# Search over biaxial strain in its plane for a chosen maximum zone-centre phonon frequency without LO shift of PtSeS (single layer)

Which biaxial strain in its plane gives PtSeS (single layer) a maximum zone-centre phonon frequency without LO shift of 317 cm⁻¹, within 1 cm⁻¹? Each run is a PBEsol calculation in VASP. The available settings are -0.8, 0, +0.8 and +1.6 %, and no runs can be made at other values.

The first run, at 0 %, gives 321 cm⁻¹. Too high. One run does not show which way to go, so a second run is made at −0.8 %: 323 cm⁻¹.

From a linear estimate, the target lies at about +1.60 %. Running the nearest setting, +1.6 %: 315 cm⁻¹. Drawing a straight line through the last two results gives about +1.00 %. +0.8 % is the nearest setting and yields 318 cm⁻¹. This is within the tolerance, so the search ends.